Screening crystals of space group R-3m that contain nitrogen for a target density of states near the Fermi level

We search 10 crystals of space group R-3m that contain nitrogen for a crystal whose density of states near the Fermi level is 0.444 states/eV per atom to within 0.010 states/eV per atom. Each candidate is calculated separately with PBE, using VASP. The following table collects the volume per atom of the candidates, as obtained in earlier calculations.

| candidate | volume per atom (Å³) |
|---|---|
| TaV3N4 | 9.3 |
| TiPbN2 | 13.3 |
| Nb3VN4 | 10.3 |
| Hf3TiN4 | 11.2 |
| Ti5C2N3 | 9.8 |
| HfNbN2 | 11.2 |
| Hf2Ti3N5 | 10.5 |
| Ti3VC2N2 | 9.6 |
| Zr2Nb3N5 | 11.3 |
| Zr4HfN5 | 12.0 |

We can use a trend from earlier results for crystals of space group R-3m that contain nitrogen: those with a larger volume per atom mostly show a lower density of states near the Fermi level.

First, TaV3N4 is calculated, with a result of 0.775 states/eV per atom.

The value is too high. Zr2Nb3N5, whose volume per atom is larger at 11.3 Å³, comes next and gives 0.443 states/eV per atom.

This crystal therefore meets the target of 0.444 states/eV per atom, and the search is complete.